Calculations with r2SCAN in VASP are used to find the biaxial strain in the (001) plane at which CaLi2GeO4 (I-42m) attains a minimum direct gap of 5.076 eV, to within 0.010 eV. Calculations are available only at the settings 0, +1.5, +3 and +4.5 %.

The opening run is made at +4.5 % and gives 4.879 eV.

The value from the first run, made at the end of the available range, is too low. The search accordingly moves to the settings that remain on one side, beginning with +1.5 %, which gives 5.071 eV. This value lies within the tolerance of the target, so the search stops here.